# Finding the share of Se replaced by Te at which ZnSe (zinc blende) reaches a target bulk modulus

The aim of this numerical experiment is to find the share of Se replaced by Te at which the bulk modulus of ZnSe (zinc blende) reaches 53.2 GPa, within 0.7 GPa, using PBEsol calculations in VASP 6.6.1. Within the present set of calculations, the setting can take only the values 0, 25, 50, 75 and 100 %, and values in between are not accessible.

The search opens with a run at 50 %, which gives 55.5 GPa. The first value is above the target, and to learn which direction to take, we perform a second run at 100 %, where the result is 51.0 GPa.

A linear estimate based on the two latest runs puts the target near 76 %. Running at 75 %, the nearest available setting, we obtain 53.2 GPa. With this value inside the tolerance, the search is complete after three runs.